**Screening of crystals of three elements for minimum direct gap**

Which of 11 crystals of three elements has a minimum direct gap of 1.52 eV, within 0.10 eV? The minimum direct gap is calculated for one candidate at a time with GLLB-SC in GPAW 26.7.0. All structures are those obtained by prior relaxation with PBEsol.

The mean atomic mass of each candidate is already known:

```
candidate  structure  mean atomic mass (u)
MgCdTe2          R3m                 97.98
Ba4As2O       I4/mmm                102.17
SrTiO3        I4/mcm                 36.70
GaAl3N4           Cm                 25.84
CoSbO4          Imma                 40.78
Al4GaAs5        Imm2                 55.23
K3BrO          Pm-3m                 42.64
Sr3GeTe         P3m1                 92.62
K2AuBi          Cmcm                121.04
GeSn3O8         P2/m                 46.40
HfSiO4            P2                 45.10
```

Candidates are selected according to a trend among crystals of three elements: earlier results show that a higher mean atomic mass mostly goes with a smaller minimum direct gap.

The first calculation, of K3BrO, yields 4.39 eV. Too high, so the search turns to a higher mean atomic mass, choosing Sr3GeTe (92.62 u), which gives 1.56 eV. The search ends with Sr3GeTe, whose value of 1.56 eV meets the target.